Picking one of the crystals that contain gallium by its minimum direct gap

In this example we search among 10 crystals that contain gallium. The goal is a minimum direct gap of 3.2 eV, within 0.2 eV. We run HSE06 calculations in the unnamed code, one candidate after another. All structures had been relaxed in advance. That relaxation used PBE, a different method. The table below lists the mean atomic mass of every candidate. These values are already known.

| candidate | mean atomic mass (u) |
|---|---|
| GaN (zinc blende) | 41.87 |
| Y3GaN4 (R-3m) | 49.06 |
| AlGaInAs3 (P3m1) | 72.72 |
| GaIn4As2P3 (I-4m2) | 77.18 |
| Sc3Ga2N5 (C2/m) | 34.43 |
| Sc3GaO6 (R-3) | 30.06 |
| Ga2AsP (R3m) | 61.34 |
| Al2GaInO6 (R3) | 33.45 |
| InGaZnO4 (R3m) | 44.85 |
| GaInAsP (R3m) | 72.61 |

Earlier results for crystals that contain gallium show a trend. Those with a higher mean atomic mass mostly have a smaller minimum direct gap. We use this to guide our choice.

The search starts at AlGaInAs3. There the minimum direct gap is 0.8 eV.

The result is below what we want. We turn to Y3GaN4, which has a lower mean atomic mass of 49.06 u. Its calculation gives 2.4 eV.

A linear estimate from the last two results places the target near a mean atomic mass of 37.23 u. The closest remaining candidate is Sc3Ga2N5, at 34.43 u, giving 2.7 eV.

The value lies below the target. The next candidate should have a lower mean atomic mass. Sc3GaO6 has 30.06 u, and it gives 6.2 eV.

By a straight line through the last two points, the target lies near 33.81 u in mean atomic mass. Al2GaInO6 (33.45 u) is nearest and gives 4.6 eV.

This search ends without finding the wanted crystal. The results so far narrow the mean atomic mass down to a range. The search rule narrows it in the same way. That range runs from 33.45 u to 34.43 u. No untried candidate has a mean atomic mass inside it. The closest we came was Sc3Ga2N5, at 2.7 eV.